The question is at which biaxial strain in the (0001) plane the density of AlIn6As2P5 (R3m) reaches 4.49 g/cm³, within 0.01 g/cm³. I answer it with PBEsol calculations in SIESTA. The settings open to me are -1.5, 0, +1.5 and +3 %. Nothing in between can be run.

At 0 % the result is 4.68 g/cm³.

It is known that stretching a crystal usually lowers its density. The value I have is too high, so I stepped to +3 % on the appropriate side and obtained 4.49 g/cm³.

The result is within tolerance of the target, so no further runs are needed. Total: two runs.